**Which of the crystals of three elements meets an effective hole mass target**

The search covers 14 crystals of three elements. Sought: an effective hole mass of 1.58 mₑ within 0.05 mₑ, calculated with WC in FLEUR MaX-R8.1, one candidate per run. Before these calculations, each structure was relaxed with PBE.

Candidates and their band gap from prior calculations:

| candidate | structure | band gap (eV) |
|---|---|---|
| PbZrO3 | I4/mcm | 2.08 |
| KBH4 | F-43m | 6.15 |
| YAlN2 | R-3m | 0.65 |
| Mg2AsI | R3m | 0.64 |
| YInN2 | I4_1/amd | 1.09 |
| Si2SnC3 | P3m1 | 0.71 |
| K2LiSb | Cmcm | 0.78 |
| YAlN2 | P3m1 | 1.89 |
| LaYBr6 | P-6 | 3.04 |
| Ge2PbTe3 | P-3m1 | 0.49 |
| Tl3Br2Cl | P-6m2 | 2.01 |
| ZrCoAs | half-Heusler | 1.20 |
| CaTiO3 | cubic perovskite | 1.83 |
| TiGeO4 | Pmmm | 1.25 |

For crystals of three elements, band gap and effective hole mass have mostly risen together in earlier results: a larger band gap, a larger effective hole mass. Candidates are picked accordingly.

Starting with YAlN2 (R-3m), the effective hole mass comes out as 0.48 mₑ.

A larger band gap should raise the result. Candidate LaYBr6 (3.04 eV) gives 1.42 mₑ.

Since the value is below the target, KBH4 follows, with its larger band gap of 6.15 eV. It gives 1.60 mₑ.

That matches the target within tolerance. The search ends with this crystal.